The aim is to find the biaxial strain in the (001) plane at which the strain normal to the plane of LaClO (P4/nmm) reaches 2.240 %, within 0.400 %. This is determined with PBE calculations in VASP 6.6.1. Runs are available at -3, -1.5, +1.5 and +3 % and at no intermediate or further settings.

The run at +1.5 % is the first and gives -1.799 %. The result so far is too low. Since a crystal that is stretched in a plane usually gets thinner across it, the next run used -3 %, which gave 4.571 %. The straight line through the two most recent results crosses the target at about -1.4 %. At -1.5 %, the nearest setting available, the result is 2.048 %. This is within the tolerance, so the search ends after three runs.